## Which of the crystals that contain tellurium has the target maximum zone-centre phonon frequency without LO shift?

Using HSE06 in the unnamed code, we go through 12 crystals that contain tellurium one by one, looking for a maximum zone-centre phonon frequency without LO shift of 555 cm⁻¹ within 20 cm⁻¹.

We already have the volume per atom for all candidates from earlier calculations. Here they are:

| candidate | structure | volume per atom (Å³) |
|---|---|---|
| ZnTe | P6_422 | 26.126 |
| Mg2GaAgTe4 | I-42m | 32.348 |
| LiAgB2Te4 | I-4 | 23.609 |
| HgTe | zinc blende | 35.355 |
| GeTe | R3m | 27.578 |
| AlGaCu2Te4 | I-4 | 27.653 |
| Be4CdTe5 | I-4m2 | 24.600 |
| Mg5ZnTe6 | P-31m | 25.726 |
| Al2TeSeS | Cc | 27.347 |
| La4TeSO4 | Cmmm | 21.115 |
| MgHgTe2 | I-42d | 34.522 |
| Zn2AlAgTe4 | I-42m | 29.903 |

Among crystals that contain tellurium, a larger volume per atom has mostly gone with a lower maximum zone-centre phonon frequency without LO shift in earlier results. We use that to guide the choice.

Our first calculation is for Al2TeSeS and gives 462 cm⁻¹. Below the target. Be4CdTe5 has a smaller volume per atom, 24.600 Å³, and gives 522 cm⁻¹. Drawing a straight line through the last two points, the target should sit at a volume per atom near 23.089 Å³. The closest remaining candidate is LiAgB2Te4 at 23.609 Å³, which gives 552 cm⁻¹. That matches the target of 555 cm⁻¹, and the search ends after three runs.